### Search over shear strain ε_xy for a prescribed energy above the undeformed crystal of Pb (fcc)

The aim here is to find the shear strain ε_xy for which Pb (fcc) has an energy above the undeformed crystal of 0.9 meV/atom, to within 0.1 meV/atom. Calculations were carried out with the unnamed code at the PBE level. Runs are available at +0.29, +0.57, +0.86, +1.14, +1.43, +1.71 and +2 % and at no other settings.

A calculation at +1.43 % gives a value of 1.3 meV/atom. Because the energy rises as the crystal is deformed further, a result that is too high points towards +0.57 %. The calculation at that setting gives 0.2 meV/atom. As the target falls between the results for +0.57 % and +1.43 %, the next run was placed at +1.14 %. The value obtained is 0.8 meV/atom. With 0.8 meV/atom at +1.14 %, the target of 0.9 meV/atom is reached. The search took three runs.